Exercise: at which biaxial strain in the (001) plane does the in-plane stress of Fe9Pd2Pt (P4/mmm) reach 0.443 GPa, within 0.060 GPa? We answer this with calculations using PBEsol in GPAW 26.7.0. The runs can be done at -1, -0.5, +0.5 and +1 %. No other settings are possible.

At +0.5 %, the first calculation gives 0.258 GPa. We have a value that is too low. It is known that more stretching needs more tensile stress. This points to +1 % as the next setting. That run gives 0.414 GPa. This meets the target of 0.443 GPa within the tolerance. The search took two runs.